# Ru (hcp): adjusting pressure to reach a given volume per atom

The question is which pressure gives Ru (hcp) a volume per atom of 13.20 Å³, allowing a deviation of 0.01 Å³. I answer it with VASP, at the SCAN level. The available settings are limited to 0, 1.5, 3 and 4.5 GPa. No other settings can be run.

The run at 3 GPa comes first and gives 13.25 Å³.

Because pressure lowers the volume per atom, a value that is too high tells me which side to search. I choose 4.5 GPa and obtain 13.20 Å³.

This result lies close enough to 13.20 Å³, and the search ends after two runs.